**Finding the thickness of a film with (110) faces that gave HfRu (CsCl type) a set density of states near the Fermi level**

Aim of this series: the thickness of a film with (110) faces giving HfRu (CsCl type) a density of states near the Fermi level of 0.62 states/eV per atom within 0.01 states/eV per atom, found from runs with LDA in GPAW. Before these runs, the structures had been relaxed using PBEsol. Runs were possible only at 6.8, 9.1, 11.3 and 13.6 Å.

The series began at 13.6 Å, with a result of 0.54 states/eV per atom. The first run had used a setting at one end of the range, and its result was too low. Only settings on one side were left, so 11.3 Å came next. It gave 0.60 states/eV per atom. Right direction, too short a step. Continued to 6.8 Å: 0.65 states/eV per atom. Target bracketed by 6.8 Å and 11.3 Å. Next run at 9.1 Å, in between: 0.62 states/eV per atom. That met the target within the tolerance. The search was closed after four runs.

Each run described above is listed here in the order it was done.

```
thickness (Å)	DOS within 0.2 eV of the Fermi level (states/eV per atom)
13.6	0.54
11.3	0.60
6.8	0.65
9.1	0.62
```